Calculations with PBEsol in Quantum ESPRESSO were used to find the share of Al replaced by B at which the entropy at 298 K of AlN (wurtzite) is 7.79 J/(K·mol of atoms), within 0.40 J/(K·mol of atoms). The setting can only take the values 0, 50, 75 and 100 %.

I began at 75 % and got 5.78 J/(K·mol of atoms). That is too low, and one run does not show which direction helps, so I ran 0 % as well: 10.43 J/(K·mol of atoms). From a linear estimate the target lies at about 43 %, so next is 50 %, the closest available. It gives 7.76 J/(K·mol of atoms). The target was 7.79 J/(K·mol of atoms), and this result is within the tolerance, which ends the search.

All runs described above, in the order they were made:

| share replaced (%) | entropy at 298 K (J/(K·mol of atoms)) |
|---|---|
| 75 | 5.78 |
| 0 | 10.43 |
| 50 | 7.76 |